## The pressure needed for a given volume per atom of NbW2CN2 (P3m1)

At which pressure does the volume per atom of NbW2CN2 (P3m1) reach 12.52 Å³, within 0.02 Å³? Calculations with r2SCAN in VASP 6.6.1 answer the question. Calculations are available only at 0, 2, 4 and 8 GPa.

The first run, at 0 GPa, gives 12.56 Å³.

The value found up to this point is too high. Pressure lowers the volume per atom, so the search moves to 2 GPa, where the result is 12.46 Å³.

Since 0 GPa and 2 GPa are neighbouring settings whose results bracket the target of 12.52 Å³, and neither is within the tolerance, no setting fits. The best available is 0 GPa, giving 12.56 Å³. Joining the two results by a straight line suggests about 0.8 GPa.